# Computational search for a given mean nearest-neighbour distance in crystals of space group R3m

The mean nearest-neighbour distance of 11 crystals of space group R3m is computed candidate by candidate at the PET-OMat-S level in UPET until a value of 2.5543 Å within 0.0400 Å is obtained. Known values of the mean atomic mass are given for all candidates in the following table.

| candidate | mean atomic mass (u) |
|---|---|
| Zr2SiGeO8 | 34.26 |
| ScZnGaO4 | 34.87 |
| Nb2W2Mo3 | 120.19 |
| Al2GaTlBAs5 | 71.35 |
| Y2HgP2Br2 | 85.74 |
| Co2Cu2Pt | 88.01 |
| Zn3AlInO6 | 39.45 |
| Al2Ga3Sb2N3 | 54.87 |
| ZrVSiN | 46.06 |
| CdHgSeS | 106.01 |
| B2SbN | 39.35 |

In previous results for crystals of space group R3m, the mean atomic mass and the mean nearest-neighbour distance tend to rise together, so a higher mean atomic mass is taken to indicate a larger mean nearest-neighbour distance when candidates are selected.

B2SbN is calculated first and gives 1.7831 Å.

A higher mean atomic mass is sought next because the value is too low, and Nb2W2Mo3, with a mean atomic mass of 120.19 u, gives 2.7167 Å.

From a straight line through the two most recent results, a mean atomic mass of about 106.13 u is expected to meet the target. CdHgSeS (106.01 u) comes closest among those left and gives 2.6074 Å.

The value exceeds the target, so a candidate with a lower mean atomic mass is chosen. For Co2Cu2Pt (88.01 u), 2.5516 Å is obtained.

This crystal is therefore the one sought, and the search was ended after four runs.